# A target electron affinity among films that contain selenium

Goal: among 15 films that contain selenium, one with an electron affinity of 3.23 eV, within 0.05 eV. The electron affinity is calculated per candidate with HSE06 in VASP. The crystal structures were relaxed with PBE before these calculations.

Earlier calculations give the band gap for every candidate. These values are collected in the following table.

```
candidate,crystal structure,film,band gap (eV)
SnPbSe2(100),P4/nmm,8.7 Å,1.4
Ca2TeSe(11-20),R-3m,6.5 Å,1.8
ZnHgTeSe(11-20),R3m,6.6 Å,1.9
SnPbSeS(11-20),R3m,4.3 Å,2.0
InAgSe2(110),I-42d,6.6 Å,2.2
NaBiTeSe(11-20),R3m,6.5 Å,1.2
SnPb4Te4Se(100),Imm2,9.1 Å,1.2
Mg4TeSe3(11-20),R3m,8.7 Å,3.2
Sn2SeS(11-20),R-3m,4.2 Å,1.9
Pb5Se4S(100),Immm,8.7 Å,1.7
Pb2SeS(11-20),R-3m,8.6 Å,1.9
GaCuSe2(110),I-42d,4.0 Å,2.8
Na2Au2TeSe(010),Amm2,9.3 Å,2.9
Pb4SeS3(11-20),R-3m,10.7 Å,0.7
GeSnTeSe(11-20),R3m,6.3 Å,0.9
```

Among films that contain selenium, a larger band gap has mostly gone with a smaller electron affinity in earlier results. The search uses this to choose candidates. First we calculate Sn2SeS(11-20): the electron affinity is 3.41 eV. The result exceeds the target. We pick a crystal with a larger band gap, InAgSe2(110) at 2.2 eV, and obtain 4.07 eV. With InAgSe2(110) the result got worse, contrary to the rule of thumb. This shows that the band gap is only a rough guide. We continue. We need a lower value and therefore a larger band gap. The next candidate, Mg4TeSe3(11-20) (3.2 eV), yields 3.24 eV. This is the crystal the search was looking for.